### Searching crystals of space group P4/mmm that contain oxygen for a chosen Fermi velocity

The question is which of 8 crystals of space group P4/mmm that contain oxygen has a Fermi velocity of 6.58 ×10⁵ m/s, within 0.20 ×10⁵ m/s. We calculate the Fermi velocity one candidate at a time, with PBEsol in SIESTA 5.4.2. From earlier calculations we already know the volume per atom of every candidate. They are collected here.

```
candidate,volume per atom (Å³)
SrFeO2,12.9
LiTiO2,8.5
LiInO,13.4
CdCoO2,11.4
AgAuO,15.7
SrCuO2,13.1
CaCoO2,11.2
CaCuO2,11.6
```

We are guided by earlier results for crystals of space group P4/mmm that contain oxygen, in which those with a larger volume per atom mostly show a higher Fermi velocity. The first candidate is AgAuO, and its Fermi velocity comes out as 7.63 ×10⁵ m/s. Too high. The next candidate, LiInO, has a smaller volume per atom of 13.4 Å³ and gives 7.69 ×10⁵ m/s. Contrary to the rule of thumb, LiInO took us further from the target. The volume per atom alone does not decide the outcome, and we carry on. Since the value is too high, we pick a candidate with a smaller volume per atom. That is SrFeO2, at 12.9 Å³, which yields 3.48 ×10⁵ m/s. Treating the last two results as lying on a straight line, we expect the target near a volume per atom of 13.3 Å³. We take SrCuO2, whose volume per atom of 13.1 Å³ is closest, and get 6.59 ×10⁵ m/s. The search is complete after four runs, since this crystal meets the requirement.